For TiPtGe (half-Heusler), the biaxial strain in the (001) plane was sought at which the mean nearest-neighbour distance equalled 2.5736 Å to within 0.0008 Å. All runs used PBEsol in VASP. Runs were restricted to -0.8, 0, +0.8 and +1.6 %.

Run one was done at −0.8 % and gave 2.5579 Å. It was known that stretching a crystal usually moves its atoms apart. As the current value was too low, the search moved to 0 %, which gave 2.5627 Å. The last two runs, joined by a straight line, indicated about +1.82 %. At +1.6 %, the closest available, the result was 2.5741 Å. That value lay within the tolerance, and the search was closed.